This search finds the strain along a shortest lattice vector under uniaxial stress for which MgSn2O3 (single layer) reaches a mean nearest-neighbour distance of 2.0539 Å, with a tolerance of 0.0010 Å. Runs use r2SCAN in VASP 6.6.1. Calculations can be set up at 0, +1, +2 and +4 % and at no other settings.

Run 1 is at 0 %: 2.0453 Å. The value is too low. Since stretching a crystal usually moves its atoms apart, the next run uses +2 %, which gives 2.0545 Å.

This is close enough to 2.0539 Å. The search is complete. An interpolation between runs puts the exact value of 2.0539 Å near +1.87 %.